We want the biaxial strain in the (0001) plane at which Ga2SbAs (R3m) has a volume per atom of 25.517 Å³, to within 0.040 Å³. The runs use r2SCAN in VASP. The available settings are -2.25, -1.5, -0.75 and 0 %. There are no runs at any other setting.

Starting point: 0 %, which gives 25.803 Å³. Current value: too high. The physics says that stretching a crystal usually gives it more volume, so the next setting is -1.5 %, and it yields 25.208 Å³. Draw a straight line through the last two points: it hits the target near -0.72 %. We take -0.75 %, the closest setting, and get 25.505 Å³. That meets the target of 25.517 Å³ within the tolerance, which ends the search.